Tuning the volume per atom of Bi3SbTe6 (Pm) by strain along [100] under uniaxial stress

Bi3SbTe6 (Pm): which strain along [100] under uniaxial stress gives a volume per atom of 34.230 Å³, to within 0.030 Å³? Calculations with rev-vdW-DF2 in VASP should answer this. We are restricted to -2.4, -1.2, 0, +1.2 and +2.4 %. Any other setting cannot be run.

Run 1, at +2.4 %, gives 34.606 Å³.

0 % next, because the value is too high and stretching a crystal usually gives it more volume. Result: 34.356 Å³.

The last two runs, joined by a straight line, meet the target at roughly -1.2 %. Using -1.2 %, the nearest available, gives 34.233 Å³.

This is close enough to 34.230 Å³, so the search ends here, after three runs.